Goal: find the biaxial strain in the (0001) plane at which the mean nearest-neighbour distance of AuGe2SbTe5 (P3m1) is 2.9504 Å, give or take 0.0020 Å. The calculations are done with PBE in VASP 6.6.1. Only a fixed set of settings is available for runs, namely -2, -1, 0, +1 and +2 %.

The first result, at -2 %, is 2.9329 Å.

So far the result is too low. The physics helps here: stretching a crystal usually moves its atoms apart. Following that, we go to 0 %, which gives 2.9493 Å.

The target of 2.9504 Å is met within the tolerance, and the search ends here.